Target: a mean nearest-neighbour distance of 2.0632 Å for NaLi3H4 (Pmmm), within 0.0020 Å. The setting varied is biaxial strain in the (100) plane, and each run uses PBEsol in SIESTA 5.4.2. Runs can be performed only at -1.5, -0.75, 0, +0.75 and +1.5 %.

Starting at 0 % gives 2.0475 Å.

+0.75 % is chosen next because the value is too low and stretching a crystal usually moves its atoms apart. It gives 2.0553 Å.

Drawing a straight line through the last two results gives about +1.51 %, so the next run is at +1.5 %, the nearest setting. It gives 2.0632 Å.

This is within the tolerance, so the search ends.

Each run mentioned above appears in the following table, earliest first.

| strain (%) | mean nearest-neighbour distance (Å) |
|---|---|
| 0 | 2.0475 |
| 0.75 | 2.0553 |
| 1.5 | 2.0632 |